Finding a target bulk modulus among crystals of space group R32

Question: which of 8 crystals of space group R32 has a bulk modulus of 183.8 GPa, within 5.0 GPa? Bulk modulus was calculated one candidate at a time with PBE in CP2K. Known mean nearest-neighbour distances from earlier calculations, per candidate:

| candidate | mean nearest-neighbour distance (Å) |
|---|---|
| Nb3V3As2 | 2.545 |
| CaHfS3 | 2.597 |
| Ta3P2C | 2.429 |
| AlInO3 | 1.995 |
| CaZrS3 | 2.622 |
| ScAlO3 | 1.972 |
| LiTa2AgO6 | 2.045 |
| GaBiO3 | 2.116 |

In crystals of space group R32, the mean nearest-neighbour distance and bulk modulus have mostly moved in opposite directions in earlier results: a larger mean nearest-neighbour distance, a lower bulk modulus. That is used to pick the next candidate.

1. I started with LiTa2AgO6. Result: 146.7 GPa.
2. Too low, so next a crystal with a smaller mean nearest-neighbour distance: ScAlO3 (1.972 Å), which gives 197.7 GPa.
3. A linear estimate through the last two runs gives about 1.992 Å in mean nearest-neighbour distance. The closest candidate not yet run is AlInO3, at 1.995 Å. It gives 183.7 GPa.

That is close enough to 183.8 GPa to be within the tolerance, so this crystal is the one sought.